The task was to identify which of 13 crystals of space group P2/c has a band gap of 3.2 eV within 0.1 eV. The band gap was computed successively for individual candidates with PBE in VASP. Values of the formation energy from earlier calculations are collected for all candidates in the following table.

```
candidate  formation energy (eV/atom)
YSbO4                           -2.39
Hf4CN                           -0.96
LaNbO4                          -3.19
YSc4GaN6                        -1.50
ZrWO4                           -2.42
SrMgZnN2                        -0.50
ZnWO4                           -1.93
NiWO4                           -1.68
YNbO4                           -3.21
HfSnO4                          -2.57
MnMoN                           -0.24
VInO4                           -1.98
Zr4CN                           -0.95
```

Among crystals of space group P2/c, a higher formation energy has mostly been found together with a smaller band gap in earlier results, and the selection of candidates was guided accordingly. The calculation for YNbO4, taken first, gives 3.4 eV. The value lies above the target. The next candidate, LaNbO4, has a higher formation energy of -3.19 eV/atom and gives 3.4 eV. As the result exceeds the target, we turned to a crystal with a higher formation energy, namely HfSnO4 (-2.57 eV/atom), which yields 3.2 eV. With the tolerance met, this crystal is identified as the one sought.